### The biaxial strain in the (001) plane at which La2WO6 (I-42m) reaches a given mean nearest-neighbour distance

The task here is to find the biaxial strain in the (001) plane at which the mean nearest-neighbour distance of La2WO6 (I-42m) comes to 2.0829 Å, within 0.0008 Å. We answer it by calculation with CHGNet 0.3.0 in the chgnet package. We are restricted to the settings -2, -1, 0, +1 and +2 %, since these are the only ones for which calculations can be run.

At +2 %, the starting point, the result is 2.0996 Å.
It helps here to recall that stretching a crystal usually moves its atoms apart. The value obtained so far is too high, so the next run uses 0 %, on the side this indicates, and yields 2.0914 Å.
By a linear estimate from the two latest runs the target lies at about -2.1 %, so the next run is made at -2 %, the nearest setting available. It gives 2.0833 Å.
This is close enough to the target, and no further run is needed.